On the pressure required for a target lattice parameter a in Ga3InSe3S (P3m1)

At which pressure the lattice parameter a of Ga3InSe3S (P3m1) reaches 3.752 Å, within 0.004 Å, is determined below by a series of PET-OMat-S+D3(BJ) calculations in UPET. The available runs are restricted to the settings 0, 1, 2, 3 and 4 GPa.

The initial run is made at 0 GPa and gives 3.796 Å.

The last value was too high. Because pressure usually shortens the lattice parameters, the search continued at 1 GPa, where the value is 3.771 Å.

A linear estimate from the last two runs places the target near 1.8 GPa. The closest setting available, 2 GPa, yields 3.749 Å.

The value is within the tolerance of the target, so the search stops here, after three runs in total.